To find a crystal with a Young's modulus of 66.8 GPa, within 3.0 GPa, among 13 crystals that contain antimony, the candidates are calculated successively with PET-OMAD-S in UPET. For each candidate, the mean nearest-neighbour distance has been determined in earlier calculations. These values are collected below.

```
candidate	structure	mean nearest-neighbour distance (Å)
In5Sb4P	R3m	2.7338
InBSbN	R3m	1.8811
Mg3SbP	Cmme	2.6213
Nb2SbAsO10	Pm	1.8860
Al3Ga2In2Sb7	I-4m2	2.6850
GaB2SbN2	Cm	1.6785
B4Sb2AsP	R3m	2.0696
ScAl2Sb3	P-6m2	2.8412
Ga2BSb3	P3m1	2.4524
AlIn4SbAs2P2	C2	2.5124
AlGa2InSbAs3	Cm	2.4946
Al2In2Sb3P	R3m	2.6104
Al2InSb2As	Imm2	2.6081
```

In earlier results for crystals that contain antimony, the mean nearest-neighbour distance and the Young's modulus mostly move in opposite directions, those with a larger mean nearest-neighbour distance having a lower Young's modulus. This serves as a guide to the choice.

Nb2SbAsO10 is calculated first and gives 120.9 GPa.

Being too high, this value points to a crystal with a larger mean nearest-neighbour distance. AlGa2InSbAs3, with 2.4946 Å, is calculated next and gives 77.6 GPa.

A linear estimate from the last two results suggests a mean nearest-neighbour distance of roughly 2.6464 Å. Among the candidates left, Mg3SbP (2.6213 Å) is nearest, and its calculation yields 53.0 GPa.

A straight line through the last two results places the target at a mean nearest-neighbour distance of about 2.5502 Å. Of the remaining candidates, AlIn4SbAs2P2 comes closest, with 2.5124 Å, and gives 70.8 GPa.

A straight line through the preceding two results meets the target at a mean nearest-neighbour distance of approximately 2.5369 Å. The candidate closest to this is Al2InSb2As, with 2.6081 Å, and it yields 67.8 GPa.

The result matches the target of 66.8 GPa, so this crystal is the one sought.